The question here is at which share of Zn replaced by Mg the band gap of Zn2CdHgSe4 (Pmm2) reaches 0.522 eV, to within 0.030 eV. We answer it with PBEsol calculations in VASP. Before these calculations, all structures had been relaxed using PBE. Any answer must be taken from the settings that can actually be run, which are 0, 25, 50, 75 and 100 %.

Starting at 25 %, the result is 0.313 eV. The value is too low, but one run alone does not tell us which way to move. A second run at 75 % gives 0.660 eV. A straight line through the last two runs reaches the target at about 55 %. The nearest available setting is 50 %, which gives 0.523 eV. This meets the target of 0.522 eV within the tolerance, so no further runs are needed.